## Which of the crystals that contain tin has the band gap we are after?

The task is to find, among 8 crystals that contain tin, a crystal whose band gap is 1.353 eV within 0.050 eV. We use LDA in CP2K and calculate one candidate after the other.

The table below lists the mean nearest-neighbour distance for each candidate, taken from earlier calculations.

| candidate | mean nearest-neighbour distance (Å) |
|---|---|
| Ti3Si4SnS16 (I-4m2) | 2.20 |
| CdSn5O6 (P4mm) | 2.19 |
| Ge2Sn3C3 (Cmm2) | 1.97 |
| SiSn7 (P-43m) | 2.67 |
| Si3Sn (Pmn2_1) | 2.38 |
| GeSnO4 (I4_1md) | 1.89 |
| SnH4N2F2 (C2/m) | 1.29 |
| Mg2GeSnO4 (Cm) | 1.97 |

Among crystals that contain tin, earlier results show the band gap mostly falling as the mean nearest-neighbour distance rises: a larger mean nearest-neighbour distance usually means a smaller band gap. This guides the search.

1. Starting with Ti3Si4SnS16, we get a band gap of 0.402 eV.
2. We need a higher result, which points to a smaller mean nearest-neighbour distance. Ge2Sn3C3, with 1.97 Å, gives 0.000 eV.
3. The result for Ge2Sn3C3 moved away from the target, against the rule of thumb. So the mean nearest-neighbour distance is not all that counts. We continue the search. We need a higher result, which points to a smaller mean nearest-neighbour distance. SnH4N2F2, with 1.29 Å, gives 3.418 eV.
4. We need a lower result, which points to a larger mean nearest-neighbour distance. GeSnO4, with 1.89 Å, gives 1.324 eV.

That is close enough to the target of 1.353 eV, so the search ends with this crystal after four runs.